The share of Ge replaced by C is sought at which the transverse speed of sound of SiGe (zinc blende) comes to 4.133 km/s, to within 0.100 km/s. Runs use PBE with VASP 6.6.1. Calculations are available only at 0, 25, 75 and 100 %.

Starting at 100 %, the run gives 7.679 km/s. Because the first run, at the end of the range, gave too high a value, all remaining candidates lie on one side. The next is 75 %, with a result of 5.539 km/s.

The last step went the right way but not far enough, so 0 % is next. It gives 3.847 km/s. Runs at 0 % and 75 % bracket the target. A run at 25 % gives 4.112 km/s. The result meets the target of 4.133 km/s within the tolerance. The search is complete.